There are 13 sheets that contain bromine to choose from. The aim is an electron affinity of 2.33 eV, within 0.10 eV. Candidates are calculated one after the other with PBE+D3(BJ) in GPAW.

Earlier calculations give the band gap of each candidate. The table lists them.

```
candidate                               form  band gap (eV)
TiBrN                               2 layers          0.615
InSb2Se4Br                      single layer          1.200
InBr3                           single layer          2.930
ZrBrN                               2 layers          1.833
SbBrO                           single layer          1.780
SbBr3                               4 layers          2.251
CuTeBr                              2 layers          0.920
CaHBr                           single layer          4.217
Mg2BrCl3                            2 layers          5.463
LiCuBr2                             2 layers          2.121
NiBr2       turned 180°, Br over a deeper Br          0.722
HfBrN                               2 layers          2.121
MgBr2                               2 layers          4.699
```

For sheets that contain bromine, earlier results link band gap and electron affinity. When the band gap is larger, the electron affinity is mostly smaller. This guides the search.

We start with SbBr3. The calculation gives 4.26 eV. This is above the target. A larger band gap should help. MgBr2 has a band gap of 4.699 eV, and its result is 2.62 eV. A linear estimate suggests a band gap of about 5.132 eV. No remaining candidate is closer to this than Mg2BrCl3, at 5.463 eV. The calculation gives 2.37 eV. The value meets the target of 2.33 eV. The search ends with this crystal.